At which pressure does the change in volume per atom of TiRuBi2O6 (C2/m) reach −5.42 %, within 0.30 %? Calculations with PET-OMat-S in UPET answer this. The runs are limited to 4, 8, 12 and 16 GPa.

At 16 GPa, the first run yields −9.51 %. The first run sat at the edge of the available settings. Its value came out too low. All remaining candidates lie on one side, and 12 GPa is next. It yields −7.65 %. A straight line through the two latest points suggests 7.2 GPa. Running at 8 GPa, as close as the settings allow, gives −5.48 %. This falls within the tolerance of the target value, −5.42 %. The search ends after three runs.